Using the unnamed code with r2SCAN, I determine which of 11 point defects in crystals that contain oxygen has a substitution energy of −2.345 eV, to within 0.400 eV, by calculating one candidate after another.

From earlier calculations I already have the change in volume per atom for every candidate:

| candidate | crystal structure | defect | change in volume (%) |
|---|---|---|---|
| Y2O3 | C2/m | Ge-doped, cell of 45 atoms | 3.16 |
| BiFeO3 | R3c | Ga-doped, cell of 40 atoms | −0.16 |
| SrSiO3 | cubic perovskite | Ca-doped, cell of 40 atoms | −0.86 |
| Ca3GeO | Imma | Sb-doped, cell of 30 atoms | 0.71 |
| TiO2 | I4_1/amd | Au-doped, cell of 30 atoms | 2.29 |
| SiO2 | P3_221 | Be-doped, cell of 27 atoms | 2.44 |
| SrSnO3 | Imma | V-doped, cell of 30 atoms | −2.13 |
| ScTaO4 | P2/c | Y-doped, cell of 24 atoms | 2.41 |
| ZnAlNO | Pca2_1 | As-doped, cell of 32 atoms | 5.16 |
| SrSc2O4 | Cmcm | Bi-doped, cell of 42 atoms | 2.59 |
| V2O5 | C2/c | Mo-doped, cell of 42 atoms | 1.17 |

For point defects in crystals that contain oxygen, earlier results show the change in volume per atom and the substitution energy mostly rising together: a larger change in volume per atom, a higher substitution energy. I choose the candidates with this in mind. For the first candidate, Mo-doped V2O5, the result is 0.977 eV. With the result above the target, I go to a smaller change in volume per atom and calculate Ga-doped BiFeO3 (−0.16 %). It gives −0.729 eV. The linear estimate points to a change in volume per atom of about −1.42 %. I take Ca-doped SrSiO3, whose change in volume per atom of −0.86 % is nearest among the remaining ones, and get −0.367 eV. With Ca-doped SrSiO3, the value moved away from the target. This shows that the change in volume per atom is not the only thing that counts. I continue. Since the result exceeds the target, I choose V-doped SrSnO3, with a smaller change in volume per atom of −2.13 %. It yields −2.236 eV. This is the crystal sought. The search is complete.